The aim here is to find the share of Si replaced by Ge for which Si3N4 (P6_3/m) has a density of 5.2 g/cm³, to within 0.1 g/cm³. Calculations were carried out with CP2K 2026.2 at the revPBE+D3(BJ) level. Runs are available at 0, 33.3, 50, 83.3 and 100 % and at no other settings.

We began at 0 %, which yields 3.2 g/cm³. An undershoot at the very first run, which used the outermost setting, leaves a single direction open. Moving one step in that direction, to 33.3 %, gives 4.0 g/cm³. From the last two runs, a linear estimate puts the target at approximately 83 %. At 83.3 %, the closest available setting, the value is 4.9 g/cm³. A linear estimate based on the last two points places the target near 100 %. We therefore ran at 100 %, the closest setting available, and obtained 5.2 g/cm³. As this falls within the tolerance, the search stops, having taken four runs in total.